Using GPAW with HSE06@PBE, I determine at which pressure the minimum direct gap of SrSe (rock salt) is 3.75 eV, to within 0.01 eV. The crystal structures were relaxed beforehand with r2SCAN. The set of settings I can compute is fixed to 0, 1, 2 and 4 GPa, and no other setting can be checked.

At 0 GPa, the first calculation yields 3.79 eV.

The first run, at the extreme end of the available settings, gave a result that was too high, so only the settings on one side of it remain. I continue with 2 GPa, which gives 3.71 eV.

The linear estimate from the last two runs is about 1.0 GPa. The closest setting is 1 GPa. It gives 3.75 eV.

With this the target is met, and I close the search after three runs.